The task: find the biaxial strain in the (0001) plane that gives Pb5Se2S3 (R-3m) a mean nearest-neighbour distance of 2.9853 Å, within 0.0030 Å. We calculate with PBEsol in Quantum ESPRESSO 7.5. Only a fixed set of settings is available: 0, +1.5, +3 and +4.5 %.

At 0 % the calculation gives 2.9793 Å.

Here stretching a crystal usually moves its atoms apart. Our result is too low, so +1.5 % is the sensible next step. It yields 2.9932 Å.

No setting meets the target of 2.9853 Å. The settings 0 % and +1.5 % are neighbours, and the target lies between their results. Neither result falls within the tolerance. The closest is 0 %, with 2.9793 Å. A straight line between the two results reaches 2.9853 Å at about +0.6 %.